This search looks for the uniaxial strain along z that brings the shortest interatomic distance of Sr (fcc) to 4.229 Å within 0.003 Å. All runs use PBE in the unnamed code. Only the settings -2.5, -2, -1.5, -0.5 and 0 % were available for the runs.

The first run, at 0 %, gives 4.263 Å.

It is known that stretching a crystal usually moves its atoms apart. With the current value too high, this points to -0.5 %, and the result there is 4.252 Å.

From a linear estimate through the last two runs, the target lies near -1.55 %, so the next run is at -1.5 %, the closest setting available. It gives 4.231 Å.

That result lies close enough to 4.229 Å, so no further run is needed.